Problem: find the biaxial strain in the (111) plane for which the minimum direct gap of BP (zinc blende) equals 3.1 eV within a tolerance of 0.1 eV. Calculations use GFN1-xTB in tblite. Consider only -4.5, -3, -1.5 and 0 %, since runs at any other setting are not possible here.

The run at −1.5 % returns 2.9 eV. Too low. To learn which way to move, a second run follows at −4.5 %, giving 2.1 eV. Wrong direction. We try 0 % instead, which gives 3.2 eV. The value is accepted. In total, three runs were made.